### Finding the biaxial strain in the (111) plane that gives CeN (rock salt) a desired Fermi velocity

At which biaxial strain in the (111) plane does the Fermi velocity of CeN (rock salt) come to 2.41 ×10⁵ m/s, within 0.01 ×10⁵ m/s? We settle this by calculations with PBEsol in VASP. Calculations are available only at the following settings: -1, -0.5, 0, +0.5 and +1 %.

The first run, at -1 %, gives 2.45 ×10⁵ m/s. Starting at the limit of the range, the first run gave too high a value. The remaining settings all lie on one side of it. Of these, 0 % comes next. Its run gives 2.37 ×10⁵ m/s.

Drawing a straight line through the two most recent results, the target lies at roughly -0.50 %. At the nearest setting, -0.5 %, the result is 2.41 ×10⁵ m/s. That is close enough to the target of 2.41 ×10⁵ m/s, and the search stops.

To summarise the procedure, the runs are set out below in the order in which they were carried out.

| strain (%) | mean Fermi velocity (×10⁵ m/s) |
|---|---|
| -1 | 2.45 |
| 0 | 2.37 |
| -0.5 | 2.41 |